**Finding the thickness of a film with (001) faces that gives ZrVP (Pnma) a chosen density of states near the Fermi level**

For ZrVP (Pnma), we look for the thickness of a film with (001) faces that gives a density of states near the Fermi level of 0.68 states/eV per atom, to within 0.02 states/eV per atom. Each run is a PBEsol calculation in GPAW 26.7.0. The choice is restricted to 3.9, 7.8, 11.7 and 15.6 Å, since these are the only settings at which a run can be made.

We begin at 3.9 Å and obtain 1.07 states/eV per atom. An extreme setting was used first, and it produced a value above what we want. The search can only go one way from there. The next run, with 11.7 Å, gives 0.75 states/eV per atom. The last step went the right way but not far enough, so we go on to 15.6 Å. This gives 0.67 states/eV per atom. That is close enough to the target of 0.68 states/eV per atom, so we stop.